We are looking for a crystal with a volume per atom of 29.370 Å³, give or take 0.600 Å³, among 10 crystals of three elements. Each candidate is calculated in turn with MS2, using GPAW 26.7.0.

Each candidate's mean atomic mass is already on hand and is given in the table below.

| candidate | structure | mean atomic mass (u) |
|---|---|---|
| GaAlP2 | R3m | 39.7 |
| Sn3Te2Se | P-3m1 | 115.1 |
| Na3LiCl4 | P-43m | 27.2 |
| Y2ZnCu | Heusler | 76.7 |
| Li2GaPt | F-43m | 69.7 |
| CsPbI3 | cubic perovskite | 144.2 |
| TiSiO4 | F-43m | 23.3 |
| Hg2TeSe | R3m | 151.9 |
| ScInPd2 | Heusler | 93.2 |
| MgSO4 | I-4 | 20.1 |

For crystals of three elements, earlier data show a larger volume per atom mostly accompanying a higher mean atomic mass. That trend informs which candidate comes next. The calculation for Li2GaPt, the first candidate, gives 13.510 Å³. Below target, hence a candidate with a higher mean atomic mass: CsPbI3, with 144.2 u, giving 49.757 Å³. A straight line through the last two results puts the target at a mean atomic mass of about 102.3 u. Of those left, ScInPd2 (93.2 u) is nearest, and it gives 17.223 Å³. The last two results, joined by a straight line, point to a mean atomic mass of about 112.2 u. Running Sn3Te2Se (115.1 u), the nearest remaining, gives 29.357 Å³. This crystal is the one sought, and the search ends.